Which biaxial strain in the (111) plane gives CoSi (P2_13) the wanted density

I looked for the biaxial strain in the (111) plane that brings the density of CoSi (P2_13) to 6.606 g/cm³, within 0.006 g/cm³, using PBE in VASP and trying one setting after another. The settings open to us are 0, +0.5, +1 and +1.5 %, and no other values can be run.

The first setting was 0 %, with a result of 6.652 g/cm³.

Since the value was too high and stretching a crystal usually lowers its density, the sensible next step was +0.5 %. It gave 6.610 g/cm³.

Since this lies within the tolerance, the search was complete after two runs.